Volume per atom of Zn3CdSn2O8 (Pm) as a function of strain along [001] under uniaxial stress

Search log for Zn3CdSn2O8 (Pm): which strain along [001] under uniaxial stress gives a volume per atom of 11.566 Å³, with a tolerance of 0.020 Å³? Each point is a PET-OMAD-S+D3(BJ) calculation in UPET. Only -3.6, -2.4, -1.2 and 0 % are available as settings for the runs.

At -2.4 %, the first calculation returns 11.636 Å³. Because stretching a crystal usually gives it more volume, a value that is too high means stepping toward -3.6 %. Result: 11.524 Å³. Between the neighbouring settings -3.6 % and -2.4 % the result passes 11.566 Å³, but neither run lands within tolerance. Best available is -3.6 % (11.524 Å³). Interpolating linearly gives about -3.1 %.